Tuning the lattice parameter c of HgCdSe2 (Pmn2_1) through the share of Se replaced by Bi

To find the share of Se replaced by Bi at which HgCdSe2 (Pmn2_1) attains a lattice parameter c of 6.1650 Å, within 0.0200 Å, we performed a series of PBEsol calculations with VASP. Since runs are possible only at 0, 6.25, 12.5 and 25 %, the answer is restricted to these values.

Starting at 25 %, we obtain 6.4261 Å. With the first run at the edge of the range giving too high a value, the search could continue in one direction only, and the run at 6.25 % then gave 6.1920 Å. The last step moved the value in the right direction but not far enough, so we continued to 0 %, which gives 6.1149 Å. Between the neighbouring settings 0 % and 6.25 % the result passes the target of 6.1650 Å, yet neither setting gives a value within the tolerance, so the search concluded without a match. The nearer result belongs to 6.25 % (6.1920 Å), and interpolating linearly suggests the target would be met at about 4.1 %.